### Screening crystals that contain phosphorus for a chosen Debye temperature

Our goal is a crystal with a Debye temperature of 487.47 K, allowing 9.00 K either way. There are 10 crystals that contain phosphorus to choose from, and each calculation, done with PET-MAD-S 1.6 in UPET 0.3.1, covers one of them. The table below lists the mean nearest-neighbour distance of each candidate, known from earlier calculations.

| candidate | structure | mean nearest-neighbour distance (Å) |
|---|---|---|
| CdPbP2 | I-42d | 2.585 |
| Al3Ga3Sb5P | P3m1 | 2.585 |
| MgCuP | P4/nmm | 2.484 |
| Al3AsPN | P3m1 | 2.148 |
| Al4P3N | P-43m | 2.129 |
| AlGa2InSb3P | P1 | 2.548 |
| Al5B2As5P2 | R3m | 2.272 |
| Ca3PF3 | Pm-3m | 2.639 |
| AlIn2P3 | I-4m2 | 2.469 |
| Al5Sb2As2P | Cm | 2.479 |

Among crystals that contain phosphorus, a larger mean nearest-neighbour distance has mostly gone with a lower Debye temperature in earlier results, which tells us where to look.

As a first try we take AlGa2InSb3P. The calculated Debye temperature is 256.53 K. This is too low, so a crystal with a smaller mean nearest-neighbour distance is chosen next: Al3AsPN, with a mean nearest-neighbour distance of 2.148 Å. It gives 487.44 K. The result is close enough, so the search can stop here with this crystal.